Here we search 10 crystals that contain selenium for a formation energy of -0.97 eV/atom, allowing 0.03 eV/atom either way. Every calculation is a PBE run in Quantum ESPRESSO, made for one candidate before moving on.

Earlier calculations have provided the volume per atom for every candidate. These are collected in the following table.

```
candidate   structure  volume per atom (Å³)
ScCuSe2      I4_1/amd                  19.9
Hg3TeSeS         P3m1                  31.5
HfSe2        fluorite                  23.5
Na2Li2SeS3       P3m1                  20.5
HgPbSe2        I4/mcm                  26.2
RuPbSe4          Cmmm                  26.9
Li4SeS           R-3m                  16.7
LiSbTeSe         P3m1                  26.2
Mg2Cd3SeS4        R3m                  25.6
ZnPbSe2        I4/mcm                  24.1
```

For crystals that contain selenium, earlier results indicate that the formation energy is mostly higher where the volume per atom is larger. We let this steer the search.

The search opens with Li4SeS, which gives -1.31 eV/atom. Too low, so a larger volume per atom is wanted. We take ScCuSe2 (19.9 Å³), which yields -0.95 eV/atom. This crystal is therefore the one we wanted, found after two runs.